In this example we want to find the biaxial strain in the (001) plane at which the volume per atom of Ba2TiSnO6 (P4/mmm) comes to 14.548 Å³, within 0.050 Å³. We answer this with calculations using PBE in SIESTA 5.4.2. Only 0, +1.5, +3 and +4.5 % are available as settings for the runs, and any answer must be chosen from among them.

At 0 %, the starting point of the search, the result is 13.931 Å³.

Because the current value is too low, we need to push it the other way. Here a basic physical fact helps: stretching a crystal usually gives it more volume. Following it, we choose +3 % and obtain 14.523 Å³. That result is close enough to the target, 14.548 Å³, and the search ends after two runs.